Among 12 crystals that contain fluorine, the one with an entropy at 298 K of 25.92 J/(K·mol of atoms), within 0.50 J/(K·mol of atoms), is sought. The entropy at 298 K is calculated with PBEsol in Quantum ESPRESSO for one candidate at a time.

Known values of the mean atomic mass for the candidates are collected in the table below.

```
candidate,mean atomic mass (u)
CsCdF3 (cubic perovskite),60.46
CaF2 (fluorite),26.02
BaSrF4 (P4/mmm),50.16
KHF2 (I4/mcm),19.53
SrIF (P4/nmm),77.84
InF3 (R-3c),42.95
CdPb3F8 (Pm-3m),73.83
Cs2NaInF6 (Fm-3m),51.76
CaF2 (Pnma),26.02
SrZnAsF (P4/nmm),61.73
SrCaF4 (P4/mmm),33.95
K2MgZnF6 (Fm-3m),28.19
```

For crystals that contain fluorine, it is known from earlier results that a higher mean atomic mass is mostly accompanied by a higher entropy at 298 K. This trend is used to select the next candidate.

As the first candidate, CaF2 (fluorite) is calculated, and its entropy at 298 K comes out as 23.21 J/(K·mol of atoms).

A higher mean atomic mass is sought in the next candidate because the last result lies below the target. This leads to InF3, with 42.95 u, which gives 27.64 J/(K·mol of atoms).

Drawing a straight line through the last two points, the target should sit near a mean atomic mass of 36.38 u. SrCaF4 is nearest among those left, with 33.95 u, and comes out at 25.60 J/(K·mol of atoms).

This crystal is therefore accepted as the one looked for, and the search is concluded.